HfMoO5 (Pm): finding the biaxial strain in the (001) plane that gives the wanted density

We look for the biaxial strain in the (001) plane at which the density of HfMoO5 (Pm) reaches 6.5 g/cm³, within 0.1 g/cm³, and answer this with PET-OMat-S+D3(BJ) calculations in UPET 0.3.1. We restrict the search to -3, -1.5, 0, +1.5 and +3 %, since the setup allows runs at these settings only.

We start at 0 % and get 6.2 g/cm³.

The last run leaves the value too low. It is known that stretching a crystal usually lowers its density. Accordingly, the next run takes −3 %, giving 6.5 g/cm³. The result matches 6.5 g/cm³ within the tolerance, and the search stops after two runs.